The question is which of 9 molybdenum-doped crystals has a substitution energy of 3.10 eV, within 0.06 eV. The substitution energy is calculated with PET-OMat-S+D3(BJ) in UPET 0.3.1, one candidate after the other.

For each candidate, the distance to the site's neighbours is known from earlier calculations. The table shows these values.

```
candidate  crystal structure                                                                defect  mean distance to neighbours (Å)
WS2                      R3m                                            Mo-doped, cell of 48 atoms                           2.4033
TaNbAsP                   Pc                                            Mo-doped, cell of 32 atoms                           2.5319
ZnS              zinc blende                                            Mo-doped, cell of 32 atoms                           2.3774
W4TeS7                  P3m1                                            Mo-doped, cell of 36 atoms                           2.4121
W4Te3S5                 P3m1                                            Mo-doped, cell of 36 atoms                           2.4324
WSeS                   P-6m2                                            Mo-doped, cell of 24 atoms                           2.4176
TaP                   I4_1md                                            Mo-doped, cell of 36 atoms                           2.4902
W2TeSeS2                P3m1                                            Mo-doped, cell of 24 atoms                           2.5594
WTeSe                 P6_3mc  Mo-doped, −1.5% biaxial strain in the (0001) plane, cell of 24 atoms                           2.6206
```

The choice follows a trend seen in earlier results for molybdenum-doped crystals. When the distance to the site's neighbours is larger, the substitution energy is mostly lower. We start with Mo-doped TaP. It gives 0.72 eV. This is too low. So a crystal with a smaller distance to the site's neighbours is next: Mo-doped WS2, with 2.4033 Å. It gives -0.18 eV. The result for Mo-doped WS2 moved away from the target, against the rule of thumb. So distance to the site's neighbours is not all that counts. The search goes on. To raise the result, Mo-doped ZnS is chosen for its smaller distance to the site's neighbours of 2.3774 Å. It gives 3.12 eV. This is the one that was looked for. The search stops after three runs.